For Ta (bcc), we want a Debye temperature of 304.4 K (within 10.0 K) and ask which share of Ta replaced by Fe gives it. Calculations with r2SCAN in GPAW were used to find out. Our choice was restricted to the settings we could actually run, which were 0, 25, 50 and 75 %.

We started at 0 % and got 255.4 K. The value from the first run, at the extreme setting, was too low. With only one direction left to go, we moved on to 25 %. This run gave 279.4 K. A linear estimate based on the last two runs gives about 51 %. We ran 50 %, as close to that as possible, and obtained 338.0 K. Neither 25 % nor 50 % gets within the tolerance of the target, even though 304.4 K lies between their results and no setting lies between them. The best we have is 25 % at 279.4 K. Interpolating linearly gives an estimate of about 36 %.